**The mean nearest-neighbour distance of NaVS2 (C2/m) as a function of biaxial strain in the (001) plane**

Goal: a mean nearest-neighbour distance of 2.561 Å for NaVS2 (C2/m), within 0.002 Å, by choice of biaxial strain in the (001) plane. The runs are done with MACE-MPA-0 in MACE 0.3.16. Only the settings 0, +1.5, +3 and +4.5 % are available for runs.

At 0 %, the first calculation yields 2.548 Å. It is known that stretching a crystal usually moves its atoms apart. The value so far is too low, so the next run uses +1.5 %, with a result of 2.560 Å. The result lies within the tolerance, and the target of 2.561 Å is met after two runs.